Aim: find the biaxial strain in the (0001) plane at which NbAl10W (P312) has a density of 4.802 g/cm³, within 0.010 g/cm³, using r2SCAN in VASP. Runs are possible only at 0, +1, +2 and +3 %.

The first run, at 0 %, gives 4.881 g/cm³.

Stretching a crystal usually lowers its density. With the current value too high, the next setting is +2 %, which yields 4.737 g/cm³.

From the last two runs, a straight line points to about +1.1 %. Running at the nearest setting, +1 %, gives 4.807 g/cm³.

With this result inside the tolerance, the search is complete.